Target: a volume per atom of 13.93 Å³ for Nb5Al2C3 (R-3m), within 0.02 Å³. Setting varied: biaxial strain in the (0001) plane. Method: PET-OMAD-S in UPET. Keep in mind that the calculations are available at 0, +0.75, +1.5 and +2.25 % and at no other settings.

Run 1 is at 0 % and yields 13.70 Å³.

At this point the result is too low. It is known that stretching a crystal usually gives it more volume. Following that, the next run uses +1.5 %, and the value there is 13.94 Å³. That meets the target within the tolerance, which ends the search after two runs.